This search looked for a crystal among 8 films that contain niobium with an electron affinity of 4.11 eV, within 0.07 eV. The electron affinity was computed one candidate at a time, with PBEsol in the unnamed plane-wave code. From earlier calculations, the mean nearest-neighbour distance of every candidate was already known. These values are listed below.

```json
[
  {"candidate": "Cs2NbCuSe4(100)", "crystal structure": "Fddd", "film": "5.7 Å", "mean nearest-neighbour distance (Å)": 2.66},
  {"candidate": "Li2NbBiO6(11-20)", "crystal structure": "R-3", "film": "5.2 Å", "mean nearest-neighbour distance (Å)": 1.94},
  {"candidate": "LaNbO4(101)", "crystal structure": "I4_1/a", "film": "14.6 Å", "mean nearest-neighbour distance (Å)": 1.95},
  {"candidate": "Nb2Cu3O8(010)", "crystal structure": "P-1", "film": "4.8 Å", "mean nearest-neighbour distance (Å)": 1.85},
  {"candidate": "TaNbO5(010)", "crystal structure": "P2_1/m", "film": "5.7 Å", "mean nearest-neighbour distance (Å)": 1.86},
  {"candidate": "NbAlO4(010)", "crystal structure": "Pbcn", "film": "11.3 Å", "mean nearest-neighbour distance (Å)": 1.83},
  {"candidate": "Li2TaNbO6(11-20)", "crystal structure": "R-3", "film": "7.7 Å", "mean nearest-neighbour distance (Å)": 1.92},
  {"candidate": "NbBiO4(110)", "crystal structure": "Cmc2_1", "film": "3.8 Å", "mean nearest-neighbour distance (Å)": 1.95}
]
```

Among films that contain niobium, a larger mean nearest-neighbour distance had mostly come with a smaller electron affinity in earlier results, so this trend was followed when picking candidates.

I started with LaNbO4(101), which gave 1.28 eV. This was too low, so a crystal with a smaller mean nearest-neighbour distance was chosen next: NbAlO4(010), whose mean nearest-neighbour distance was 1.83 Å. It gave 4.09 eV. This was the crystal that was being looked for, so the search ended.